Searching among crystals that contain aluminium for a crystal with a prescribed band gap

The aim of this numerical experiment is to find, among 12 crystals that contain aluminium, one whose band gap is 1.09 eV within 0.10 eV. The band gap is calculated with PBE in FLEUR MaX-R8.1, one candidate at a time. The geometries entering the calculations had been obtained earlier by relaxation with PBEsol. The following table lists the mean atomic mass of each candidate, which is already known.

| candidate | structure | mean atomic mass (u) |
|---|---|---|
| TaAl7CuW2 | Cm | 73 |
| YAlN2 | P4/mmm | 36 |
| Lu2ScAlO6 | P4/mmm | 52 |
| Al3Cu2Ir | Cmmm | 67 |
| Zn2Al3InO8 | R-3m | 32 |
| AlIn2P3 | P3m1 | 58 |
| LaYAl2O6 | P4/mmm | 38 |
| Mn3AlC | Pm-3m | 41 |
| Al4NiIrRu2 | Pmm2 | 70 |
| Al2In2Sb3As | Cmm2 | 90 |
| Al2Ga2As3P | P-4m2 | 56 |
| Al3CuPtIr | P4mm | 89 |

The choice of candidate follows a trend seen in earlier results for crystals that contain aluminium: where the mean atomic mass is higher, the band gap is mostly smaller. For LaYAl2O6, with which the search opens, the result is 3.18 eV. Since the result lies above the target, we turn to a crystal with a higher mean atomic mass, namely Al4NiIrRu2 at 70 u. It gives 0.00 eV. By a straight line through the last two results, the target lies near a mean atomic mass of 59 u. AlIn2P3 comes closest among the rest (58 u) and gives 1.26 eV. Because the last result is too high, we move to Al3Cu2Ir, whose mean atomic mass of 67 u is higher. The calculation yields 0.00 eV. The search ends here without a match. Judging from the results so far and the rule that guided the selection, the sought crystal should have a mean atomic mass between 58 u and 67 u, yet none of the untried candidates falls within that interval. The closest result was that of AlIn2P3, with 1.26 eV.